This report covers a search among 10 point defects in crystals that contain molybdenum for a defect formation energy of 4.23 eV within 0.10 eV. Each candidate is calculated separately with r2SCAN in VASP 6.6.1.

Table of maximum shifts of a host atom for all candidates, taken from earlier calculations:

```
candidate   crystal structure                                                                  defect  max. shift of a host atom (Å)
Pt2Mo                    Immm                                            Mo vacancy, cell of 26 atoms                          0.056
Na2MoO4                spinel                                             O vacancy, cell of 27 atoms                          0.336
ReMoTe2S2                Imm2                                       Te interstitial, cell of 25 atoms                          1.219
Cd2WMoO8                   P2                               O vacancy (site 1 of 4), cell of 23 atoms                          0.759
Mo3Si                   Pm-3n                                            Si vacancy, cell of 31 atoms                          0.028
MoSiC2                    R3m                                      C-on-Mo antisite, cell of 28 atoms                          0.341
TaMoC2                  P-6m2                                        H interstitial, cell of 37 atoms                          0.056
VMo3N4                  P-3m1                              Mo vacancy (site 1 of 2), cell of 31 atoms                          0.191
W2MoSi4Ge2               Fmm2  Ge-on-Si antisite (next to 4 Ge, 1 Mo, 1 Si and 4 W), cell of 27 atoms                          0.026
Ta2WMoP4                   Cm                       Mo-on-Ta antisite (site 1 of 2), cell of 24 atoms                          0.027
```

Earlier results for point defects in crystals that contain molybdenum show that those with a larger maximum shift of a host atom mostly have a higher defect formation energy. This guides the choice of candidates.

The first candidate is the Si vacancy in Mo3Si. Its defect formation energy comes out as 3.57 eV. Too low. Moving to a larger maximum shift of a host atom, the Mo vacancy in Pt2Mo (0.056 Å) is calculated and yields 1.38 eV. Against the rule of thumb, the result for the Mo vacancy in Pt2Mo increased the distance to the target. Maximum shift of a host atom does not account for everything, so further candidates are calculated. Since the result is below target, the O vacancy in Cd2WMoO8 is chosen for its larger maximum shift of a host atom of 0.759 Å. It gives 4.28 eV. The search ends with the O vacancy in Cd2WMoO8, which gives 4.28 eV. Three runs were needed.